Searching crystals that contain silicon for a wanted formation energy

Here is the question. Which of these 12 crystals that contain silicon has a formation energy of -2.560 eV/atom, within 0.100 eV/atom? We calculate the formation energy one candidate at a time, with PBEsol in the unnamed code.

From earlier calculations, we already know the volume per atom of each candidate. Here they are.

```
candidate,structure,volume per atom (Å³)
HfTiSi2S8,I-4m2,19.679
PdIr3Si3Ge,Pm,14.527
Al3Si5N9O,Pbcm,10.239
ZrTiSi2,P2_1/m,15.977
NbMoSi,P-62m,15.116
Zr4SiO10,R-3m,10.259
ZrNiSi4,R-3m,15.411
Hf3SiO8,Immm,11.262
Si3GeO8,Pmm2,8.239
Si4Pb,I-4m2,23.240
ZnSiO3,Imm2,8.737
NiCuSi4,R-3m,13.828
```

We can lean on earlier results for crystals that contain silicon. In those, the formation energy is mostly higher where the volume per atom is larger. So we pick candidates with that in mind.

First up is ZnSiO3, which gives -2.171 eV/atom.

The result is too high, so the next volume per atom should be smaller. Si3GeO8 has 8.239 Å³. It gives -2.502 eV/atom.

This meets -2.560 eV/atom within the tolerance. So the search has found its crystal.